We seek, among 8 point defects in crystals that contain vanadium, a crystal whose maximum gap near the Fermi level is 0.48 eV to within 0.05 eV. Each candidate is calculated in turn using PBEsol in Quantum ESPRESSO. For each candidate, the change in volume per atom from earlier calculations is:

| candidate | crystal structure | defect | change in volume (%) |
|---|---|---|---|
| Ta3VO10 | Amm2 | 10% N | 4.002 |
| MgV2O6 | C2/m | 16.7% N | 4.429 |
| TaNbV2O10 | P4 | 10% N | 0.606 |
| VBS4 | I-4 | Ge-doped, cell of 30 atoms | -0.648 |
| VTl3S4 | I-43m | Se-doped, cell of 32 atoms | 0.547 |
| Ta2NbVO10 | Pm | 5% N | 0.173 |
| ZrVF6 | Fm-3m | Ta-doped, cell of 32 atoms | -0.759 |
| LaVO4 | I4_1/amd | 12.5% N | 1.550 |

In earlier results for point defects in crystals that contain vanadium, crystals with a larger change in volume per atom mostly have a larger maximum gap near the Fermi level. This rule, which applies to point defects in crystals that contain vanadium, directs the search. The first run concerns Ta-doped ZrVF6 and gives 0.38 eV. This is too low, so a crystal with a larger change in volume per atom is tried next: Ta2NbVO10 with 5% N, whose change in volume per atom is 0.173 %. It gives 0.90 eV. The line through the two most recent results reaches the target near a change in volume per atom of -0.580 %. We take Ge-doped VBS4 (-0.648 %) and obtain 0.63 eV. The search for a crystal with 0.48 eV ends without a match. The rule and the results so far place the required change in volume per atom between -0.759 % and -0.648 %. No untried candidate has change in volume per atom in this range. The closest of the computed values was that of Ta-doped ZrVF6, namely 0.38 eV.